Calculations with PBEsol in VASP 6.6.1 are used to identify the pressure that brings the volume per atom of Li2AuBi (F-43m) to 17.99 Å³, within 0.09 Å³. Results can be obtained at 0, 2.5, 5 and 7.5 GPa, and at no other settings.

The starting point is 7.5 GPa, which gives 16.85 Å³. It is known that pressure lowers the volume per atom. As the value at this stage is too low, the search proceeds to 5 GPa, which gives 17.36 Å³.

A straight line through the last two runs reaches the target at about 1.9 GPa. The nearest available setting is 2.5 GPa, which gives 17.96 Å³. This agrees with the target within the tolerance, so no further calculation is required.

The following table summarizes all runs in the order in which they were performed.

| pressure (GPa) | volume per atom (Å³) |
|---|---|
| 7.5 | 16.85 |
| 5 | 17.36 |
| 2.5 | 17.96 |